For HfC (zinc blende), the strain along [111] under uniaxial stress is sought at which its density comes to 9.98 g/cm³, within 0.01 g/cm³, by means of SevenNet-l3i5+D3(BJ) calculations performed with SevenNet 0.13.0. Calculations are available only at -1.2, 0, +1.2 and +2.4 %, so the answer can be given only in terms of these settings.

The search begins at 0 %, where the calculation yields 10.05 g/cm³.
The present value is too high. Given that stretching a crystal usually lowers its density, the appropriate step is towards +1.2 %, and the run at that setting returned 10.02 g/cm³.
A linear estimate from the two latest runs gives about +2.8 % for the target, and the nearest available setting, +2.4 %, produces 9.98 g/cm³.
Since this agrees with the target of 9.98 g/cm³ within the tolerance, no further runs are needed.